Among 11 crystals of three elements, which reaches an effective electron mass of 0.26 mₑ to within 0.02 mₑ? Elk 10.4.9 calculations with WC, one candidate at a time, will tell. Geometries come from an earlier relaxation with PBEsol. The band gap of each candidate is known from earlier calculations:

| candidate | band gap (eV) |
|---|---|
| AlB3N4 (P-43m) | 3.49 |
| ZrSiC2 (P6_3mc) | 0.78 |
| KBaF3 (cubic perovskite) | 4.50 |
| CaMg2Bi2 (P-3m1) | 0.52 |
| HfNiSi (half-Heusler) | 0.73 |
| LaLuO3 (P3m1) | 4.03 |
| HfNiGe (half-Heusler) | 0.61 |
| InTlI2 (P4/mmm) | 0.85 |
| YAlN2 (R-3m) | 0.60 |
| BaSrF4 (P4/nmm) | 6.82 |
| AlIn3N4 (P-43m) | 0.47 |

In earlier results for crystals of three elements, band gaps and effective electron masses mostly rise together: a larger band gap, a larger effective electron mass. The selection follows this trend. The first candidate is CaMg2Bi2, with an effective electron mass of 0.04 mₑ. Below the target. Next is InTlI2, whose band gap is larger at 0.85 eV, with a result of 0.27 mₑ. This crystal is the one sought, and the search ends here.